Target: an elastic constant C11 of 481 GPa, with a tolerance of 9 GPa, from a pool of 9 crystals that contain titanium. We calculate candidates one by one with r2SCAN in the unnamed code. Earlier calculations give the volume per atom of each candidate. The table below lists them.

```
candidate    structure  volume per atom (Å³)
TiGa            P4/mmm                  15.4
TiIr3           I4/mmm                  14.4
HfTi3Al2C2        P3m1                  14.6
TiTa3Al2C2        P3m1                  14.1
TiMoGe            P3m1                  16.5
Ti2Al5W         P4/mmm                  15.5
Ti2NbAl5        P4/mmm                  15.9
YTiSn           P4/nmm                  24.1
TiZn3       Cu3Au type                  14.6
```

We can use what is known for crystals that contain titanium. In earlier results, those with a larger volume per atom mostly had a lower elastic constant C11, so that is how we pick.

1. The first calculation, for Ti2Al5W, gives an elastic constant C11 of 191 GPa.
2. Too low. We move to a smaller volume per atom and take TiIr3, with 14.4 Å³, which gives 485 GPa.

That matches the target 481 GPa within the tolerance, so this is the crystal we wanted.